Using UPET with PET-OMat-S, a series of runs is made to locate the biaxial strain in the (11-20) plane at which the in-plane stress of PtRu (WC type) matches 11.9 GPa to within 1.0 GPa. The set of permitted settings is limited to -3, -1.5, +1.5 and +3 %, and any run must use one of these.

The first run, at -3 %, gives -10.6 GPa. It is known that more stretching needs more tensile stress. With the present value too low, the search therefore moves to +1.5 %, which returns 6.1 GPa. On a linear estimate from the two most recent runs, the target lies near +3.1 %. A run at +3 %, the nearest available setting, gives 12.3 GPa. This is within tolerance of the target, so the search ends here.